Candidates among crystals that contain phosphorus with a prescribed band gap

Which of 10 crystals that contain phosphorus has a band gap of 2.376 eV, within 0.080 eV? Candidates were calculated one after another with HISS+SOC in the unnamed code. Each candidate's mean atomic mass, known in advance, appears in the table below.

| candidate | structure | mean atomic mass (u) |
|---|---|---|
| TaP | I4_1md | 105.96 |
| Al4In2Sb4AsP | Cm | 77.54 |
| In5As4P | Imm2 | 90.48 |
| Al3Ga2InP6 | P3m1 | 43.42 |
| Al2InSb2P | P3m1 | 73.88 |
| Al5As4P | Imm2 | 46.56 |
| MgP2O6 | C2/m | 20.25 |
| Ga5As4P | Imm2 | 67.93 |
| AlIn3P4 | P3m1 | 61.92 |
| MgGeP2 | I-42d | 39.72 |

In earlier results for crystals that contain phosphorus, those with a higher mean atomic mass were mostly found to have a smaller band gap, and the candidates were selected accordingly.

We began with MgP2O6, whose band gap comes out as 8.590 eV.

Next, In5As4P was chosen for its higher mean atomic mass of 90.48 u, since the previous value was too high. It yields 0.878 eV.

Assuming a linear relation between the last two points, the target corresponds to a mean atomic mass of roughly 76.84 u. Among the candidates left, Al4In2Sb4AsP is closest at 77.54 u, and it yields 0.443 eV.

This step, to Al4In2Sb4AsP, went against the rule of thumb, indicating that the mean atomic mass alone does not decide. The search was continued. With the value below the target, we turned to AlIn3P4, whose mean atomic mass is lower at 61.92 u, giving 2.357 eV.

With this result within the tolerance, the crystal meets the target of 2.376 eV, and no further candidates were examined.